The aim here is to find the share of Al replaced by Ga at which the lattice parameter b of BaCaAl8 (Cmmm) reaches 11.28 Å within 0.02 Å, using MACE-MPA-0 calculations in MACE. Runs are available at 0, 12.5, 50, 75 and 100 % and at no other settings, which means the setting in question can only be one of these.

The search begins at 75 %, where the result is 11.00 Å.

Being too low, this value calls for a second run to settle the direction, made at 12.5 % and giving 11.29 Å.

Since the value is within the tolerance, the search ends at this run, having used two runs in total.

Between the runs, a value of exactly 11.28 Å would correspond to about 14.7 %.